We are given 16 crystals that contain sulfur and need one with a volume per atom of 29.188 Å³, to within 0.600 Å³. Candidates are calculated one by one using TPSS in VASP 6.6.1. We start from the mean atomic mass, which is known for all candidates:

```
candidate           mean atomic mass (u)
Sr2Cu2SeSF2 (P4mm)                 56.42
Sr2PdS3 (Immm)                     62.97
CdHgTeS (R3m)                     118.16
SrSO3 (P2_1/m)                     33.54
Cd3TeSeS (P3m1)                    95.98
Hg2SeS (P3m1)                     128.05
ZnS (wurtzite)                     48.72
KBiS2 (R-3m)                       78.05
Ga2In6Te7S (Amm2)                 109.60
Zn2TeS (R3m)                       72.60
NaLiTa2S6 (Cmmm)                   58.42
PbSO3 (P2_1/m)                     57.45
Pb4SeS3 (Pm-3m)                   125.49
Mg2TeS (P4/mmm)                    52.07
PbS2 (I4/mcm)                      90.44
Pb4Se3S (Pm-3m)                   137.22
```

Earlier results for crystals that contain sulfur show that those with a higher mean atomic mass mostly have a larger volume per atom. This guides the choice of the next candidate.

Starting with Pb4SeS3, the calculation gives a volume per atom of 27.422 Å³.

To bring the value up, the next candidate has a higher mean atomic mass: Pb4Se3S (137.22 u). It returns 28.852 Å³.

With this crystal the search ends after two runs.